Using UPET with PET-MAD-S 1.6, a series of runs is made to locate the biaxial strain in the (0001) plane at which the density of InBSbP (R3m) matches 5.394 g/cm³ to within 0.030 g/cm³. It should be borne in mind that the workflow permits runs at -1.5, 0, +1.5 and +3 % alone.

The search begins at 0 %, where the value is 5.313 g/cm³. The value so far is too low. Since stretching a crystal usually lowers its density, the next setting lies on the side this indicates, and −1.5 % gives 5.449 g/cm³. None of the available settings gives a result within tolerance. The nearest is −1.5 %, at 5.449 g/cm³. The target, 5.394 g/cm³, lies between the results for the neighbouring settings −1.5 % and 0 %, and a straight line between these reaches it at about −0.9 %.